Searching among sheets that contain carbon for a target density of states near the Fermi level

Which of 8 sheets that contain carbon has a density of states near the Fermi level of 0.216 states/eV per atom, within 0.030 states/eV per atom? To find out, the density of states near the Fermi level was calculated for one candidate after another with PBEsol in Quantum ESPRESSO 7.5.

For each of the candidates, the mean nearest-neighbour distance is known from previous calculations. These values are given below.

| candidate | mean nearest-neighbour distance (Å) |
|---|---|
| V2CO2 | 1.96 |
| FeRuSeC | 2.10 |
| AuC12 | 1.56 |
| Ge2PbC3 | 1.95 |
| FeRuCS | 2.05 |
| LiC12 | 1.50 |
| FeRuTeC | 2.17 |
| AgC12 | 1.56 |

Among sheets that contain carbon, previous results show that the density of states near the Fermi level is mostly higher where the mean nearest-neighbour distance is larger, so the choice was guided by the mean nearest-neighbour distance.

The first candidate is FeRuSeC, and its density of states near the Fermi level comes out as 0.839 states/eV per atom.

As this is too high, a crystal with a smaller mean nearest-neighbour distance was needed, and AuC12, at 1.56 Å, gives 0.097 states/eV per atom.

The value is below the target, so the next candidate has a larger mean nearest-neighbour distance. This is Ge2PbC3 (1.95 Å), which gives 0.172 states/eV per atom.

The result falls short of the target, so V2CO2 was chosen for its larger mean nearest-neighbour distance (1.96 Å). It gives 0.322 states/eV per atom.

The closest result obtained was 0.172 states/eV per atom, for Ge2PbC3. According to the trend in the results and the guiding rule, a mean nearest-neighbour distance between 1.95 Å and 1.96 Å would be needed, but no candidate left to try had a value in that range, and so the search was brought to an end at this point.